To determine which of 13 crystals that contain selenium has a minimum direct gap of 1.534 eV (tolerance 0.060 eV), successive r2SCAN calculations were performed in GPAW 26.7.0, one candidate at a time.

For reference, the previously calculated formation energy of each candidate is given in the table.

| candidate | structure | formation energy (eV/atom) |
|---|---|---|
| Ag3Bi2SbSe6 | P-3m1 | −0.278 |
| Zn2CdSe3 | Cmc2_1 | −0.816 |
| ZnCdHgSe3 | P3m1 | −0.599 |
| Mg3ZnSe4 | P4/mmm | −1.221 |
| Cd4HgSe5 | P6_3mc | −0.658 |
| Be3HgSe2S2 | Pmm2 | −0.813 |
| Cd2HgSeS2 | Imm2 | −0.619 |
| Lu3AsSe3 | R3m | −1.703 |
| Ga2BiSe4 | P4/nnc | −0.644 |
| WSe3 | P4/ncc | −0.174 |
| MgAg2GeSe4 | I-42m | −0.529 |
| CsRbMgSe2 | P-4m2 | −1.005 |
| K6NbVSe8 | R3 | −1.285 |

Earlier data for crystals that contain selenium suggest that the formation energy and the minimum direct gap vary in opposite directions: where the formation energy is higher, the minimum direct gap is mostly smaller. The choice of candidates followed this pattern.

Cd4HgSe5 was calculated first, with a minimum direct gap of 0.579 eV. Since the value was too low, K6NbVSe8 was calculated next, its formation energy of −1.285 eV/atom being lower. The result was 1.578 eV. This crystal thus satisfies the target of 1.534 eV and concludes the search.